Screening sheets that contain hafnium for a crystal with a given ionisation energy

This section identifies a crystal among 9 sheets that contain hafnium whose ionisation energy equals 6.592 eV within 0.050 eV. Each candidate is calculated in turn with r2SCAN in GPAW. The geometries stem from an earlier relaxation at the PBE+D3(BJ) level.

Earlier calculations provide the band gap of each candidate, listed in the following table.

| candidate | form | band gap (eV) |
|---|---|---|
| HfSe2 | turned 180°, Se over Se | 0.713 |
| Hf3Te2SeS3 | 2 layers | 0.288 |
| Hf2TiSe6 | single layer | 0.319 |
| Hf2TiS6 | single layer | 0.823 |
| HfSnSe4 | single layer | 0.902 |
| HfTeS | turned 180°, S over Hf | 0.165 |
| ZrHfS4 | 2 layers | 1.352 |
| HfSn3Se8 | single layer | 0.327 |
| HfO2 | single layer | 5.424 |

Among sheets that contain hafnium, earlier results indicate that the band gap and the ionisation energy mostly rise together, with a larger band gap pointing to a higher ionisation energy. This guides the search.

The search begins with HfO2, which yields 8.289 eV. A smaller band gap should lower the result, so we calculate ZrHfS4, with 1.352 eV, and find 6.673 eV. From a straight line through the two most recent results, the target corresponds to a band gap of about 1.148 eV. The closest remaining crystal is HfSnSe4 (0.902 eV), with a result of 6.095 eV. The results to date and the search rule narrow the band gap of the wanted crystal to the range from 0.902 eV to 1.352 eV. No candidate that we have not yet tried falls within it, so the search stops after three runs. The closest value comes from ZrHfS4, at 6.673 eV.